Searching crystals that contain indium for a target effective electron mass

Among 14 crystals that contain indium, one with an effective electron mass of 0.103 mₑ to within 0.020 mₑ is sought. Each candidate in turn is calculated with r2SCAN in VASP 6.6.1. The table below lists the minimum direct gap of each candidate, taken from calculations made earlier.

```
candidate,structure,minimum direct gap (eV)
ZnIn2Se4,I-4,1.5
AlGaIn2S5O,Cm,1.2
ZnIn4CdSe8,C2,1.4
Ba2YInSe5,Cmc2_1,1.6
YScIn4N6,Cm,1.8
ScInAg2S4,P222_1,1.8
ScIn2N3,P-3m1,1.6
Hf2InCuO6,R3,1.6
AlIn3Sb2P2,Amm2,0.4
Sc5InN6,P-6m2,1.8
GaIn3Cd2O8,R-3m,1.6
Sc3Al2InN6,C2,2.2
Sc4In3N7,C2/m,1.3
GaInO3,R-3c,2.1
```

Since earlier results for crystals that contain indium mostly pair a larger minimum direct gap with a larger effective electron mass, the candidates are chosen accordingly.

1. YScIn4N6 is taken first, with a result of 0.339 mₑ.
2. Too high a result calls for a smaller minimum direct gap. The choice falls on AlGaIn2S5O, whose minimum direct gap is 1.2 eV, and it gives 0.191 mₑ.
3. This is too high, so a crystal with a smaller minimum direct gap comes next: AlIn3Sb2P2, with a minimum direct gap of 0.4 eV. It gives 0.062 mₑ.

After three runs, the search closes without a crystal of the required kind. The rule applied throughout, together with the values obtained, points to a minimum direct gap between 0.4 eV and 1.2 eV, yet no remaining candidate lies in that range. Of the computed crystals, AlIn3Sb2P2 comes nearest, with 0.062 mₑ.